Using the unnamed code and PBEsol, we search for the share of As replaced by P at which AlAs (zinc blende) reaches a volume per atom of 21.6 Å³ within 0.1 Å³. Calculations are available only at the following settings: 0, 25, 50, 75 and 100 %.

At 75 %, the first result is 21.0 Å³.

Because the result is too low and one run gives no direction, we add a run at 50 %, which yields 21.6 Å³.

That value lies close enough to the target of 21.6 Å³, and the search stops after two runs.